Calculations with PBE in GPAW 26.7.0 are used to find the biaxial strain in the (0001) plane for which AlCuO2 (R-3m) attains a minimum direct gap of 2.627 eV, to within 0.005 eV. The geometries used here had been obtained beforehand by relaxation with PBEsol. The settings considered here are restricted to -1.6, -0.8, 0, +0.8 and +1.6 %.

An initial run is made at 0 % and results in 2.617 eV. The value is too low. To determine which way the setting should be changed, a further run is performed at +0.8 %, which gives 2.642 eV. The search therefore ends without a suitable setting. Although 2.627 eV is bracketed by the results for 0 % and +0.8 %, neither is close enough. 0 % comes nearest, giving 2.617 eV. By linear interpolation, the target would be reached at about +0.32 %.